Target formation energy: -1.09 eV/atom, within 0.10 eV/atom. Candidates: 12 crystals of space group Pc. Calculated one by one, r2SCAN, VASP. Known from earlier runs: the mean nearest-neighbour distance of each candidate. See the table.

```
candidate     mean nearest-neighbour distance (Å)
PdPtSiGe                                   2.4469
HfSnS4                                     2.5445
ZrWO4                                      2.0505
ZrWS4                                      2.4331
Sc3InO6                                    2.0845
CdCu2SnSe2S2                               2.3773
TaNbP2                                     2.5314
ZrWSe4                                     2.5619
ZrWTe4                                     2.7616
HfTiO4                                     1.9219
TiSeS                                      2.3116
Cu3PS4                                     2.1502
```

For crystals of space group Pc, a larger mean nearest-neighbour distance mostly goes with a higher formation energy. That is from earlier results. We use it to pick the next candidate.

Began with HfSnS4, which gives -0.97 eV/atom. The value is too high. With a smaller mean nearest-neighbour distance of 2.5314 Å, TaNbP2 is next and gives -1.06 eV/atom. This is the one. We stop here.